Task: among 9 crystals that contain germanium, identify one whose effective hole mass is 0.371 mₑ to within 0.020 mₑ. The effective hole mass is obtained with TASK calculations in GPAW 26.7.0, one crystal at a time. The crystal structures had previously been relaxed with rev-vdW-DF2. From earlier calculations, the band gaps of the candidates are as follows.

<table>
<tr><th>candidate</th><th>structure</th><th>band gap (eV)</th></tr>
<tr><td>Ge4TeSe2S</td><td>Pm</td><td>0.866</td></tr>
<tr><td>InGe2BiS5</td><td>P3m1</td><td>1.253</td></tr>
<tr><td>GeSnO2</td><td>Cmc2_1</td><td>2.474</td></tr>
<tr><td>Ge5Sn3TeSe7</td><td>Pm</td><td>1.109</td></tr>
<tr><td>Ge2SeS</td><td>P2_1/m</td><td>1.460</td></tr>
<tr><td>Ge2Sn2Se3S</td><td>Pm</td><td>1.153</td></tr>
<tr><td>ZnGeO2</td><td>Cmc2_1</td><td>2.335</td></tr>
<tr><td>Ge2SeS</td><td>P2_1/c</td><td>1.443</td></tr>
<tr><td>Ge2Sn2TeSe3</td><td>Pm</td><td>0.994</td></tr>
</table>

For crystals that contain germanium, earlier results show the effective hole mass is mostly larger where the band gap is larger. That points the way. Starting with Ge2SeS (P2_1/c), the calculated effective hole mass is 0.443 mₑ. Too high. We therefore take InGe2BiS5, whose band gap is smaller (1.253 eV), and obtain 0.432 mₑ. The result is too high, so a crystal with a smaller band gap comes next: Ge5Sn3TeSe7, with a band gap of 1.109 eV. It gives 0.369 mₑ. This is the crystal we were looking for, so the search ends here.